Crystals of two elements screened for a given density of states near the Fermi level

Calculations with PBE+D3 in Quantum ESPRESSO 7.5 were run one candidate at a time to find which of 17 crystals of two elements had a density of states near the Fermi level of 0.56 states/eV per atom, within 0.02 states/eV per atom. The table below gives the mean atomic mass of every candidate, which was known beforehand.

\begin{tabular}{lrr}
\hline
candidate & structure & mean atomic mass (u) \\
\hline
Sn5C3 & P-43m & 78.70 \\
LiAl & WC type & 16.96 \\
Mg2Sn & antifluorite & 55.77 \\
LuSi2 & P6/mmm & 77.05 \\
AlCu & P4/mmm & 45.26 \\
SbI2 & I4/mmm & 125.19 \\
LaI2 & I4/mmm & 130.90 \\
AgBi2 & P6/mmm & 175.28 \\
Au3As & Cu3Au type & 166.46 \\
HgTe & rock salt & 164.09 \\
Zn3As2 & Pn-3m & 69.20 \\
Cu3As & Cu3Au type & 66.39 \\
AlIn & WC type & 70.90 \\
LiAl3 & Cu3Au type & 21.97 \\
Zn3P2 & Pn-3m & 51.62 \\
CdO & rock salt & 64.20 \\
Cu3Au & Cu3Au type & 96.90 \\
\hline
\end{tabular}

For crystals of two elements, earlier results had shown that the mean atomic mass and the density of states near the Fermi level mostly rose together, with a higher mean atomic mass giving a higher density of states near the Fermi level. We relied on this when choosing.

1. LiAl was taken first, and its density of states near the Fermi level came out at 0.27 states/eV per atom.
2. Since the value was too low, the next candidate had a higher mean atomic mass. This was SbI2, with a mean atomic mass of 125.19 u, and it gave 0.56 states/eV per atom.

This was the crystal in question, found after two runs.